We want a crystal with a volume per atom of 25.45 Å³, to within 0.20 Å³, from a list of 8 crystals that contain sulfur. The calculations, with PBE in GPAW 26.7.0, go one candidate at a time.

Each candidate comes with a known mean atomic mass, as listed here.

```
candidate   structure  mean atomic mass (u)
BiS2             C2/m                 91.03
Cs2Ga2TeS3         P1                 78.63
AlGaAg2S4        Ama2                 55.09
KInSO            Pmm2                 50.49
BaSrZr2S6       P-6m2                 59.98
Sn2SeS         Pmn2_1                 87.11
MgZn5Cd2S8       P3m1                 52.03
Na2TaNbS6          R3                 51.22
```

Previous results for crystals that contain sulfur point to a pattern. Those with a higher mean atomic mass tend to have a larger volume per atom, and this pattern steers the search.

Starting with Cs2Ga2TeS3, we find a volume per atom of 35.95 Å³. Too high, so we move to a lower mean atomic mass. The choice is KInSO, whose mean atomic mass is 50.49 u, and its result is 24.70 Å³. A straight line through the last two results puts the target at a mean atomic mass of about 52.37 u. Of the candidates left, MgZn5Cd2S8 comes nearest (52.03 u), and it gives 21.89 Å³. The rule of thumb does not hold for MgZn5Cd2S8, whose result moved away from the target. Other things besides the mean atomic mass matter, so the search continues. To bring the value up toward the target, we take BaSrZr2S6, with a higher mean atomic mass of 59.98 u. Its result is 25.27 Å³. The target of 25.45 Å³ has now been reached closely enough, and this crystal ends the search after four runs.